The aim was to find the biaxial strain in the (110) plane at which the minimum direct gap of SrCu2O2 (I4_1/amd) reached 2.014 eV, within 0.006 eV. Calculations with r2SCAN in VASP were used. Runs were possible only at 0, +0.5, +1 and +1.5 %.

The first run, at 0 %, gave 2.138 eV. Since the opening run sat at the edge of the available settings and came out too high, only one direction was left to search. +1 % followed and returned 2.062 eV. From a straight line through the last two points, the target lay at about +1.63 %. A run at the nearest available setting, +1.5 %, returned 2.014 eV. This was close enough to 2.014 eV to end the search. In total it took three runs.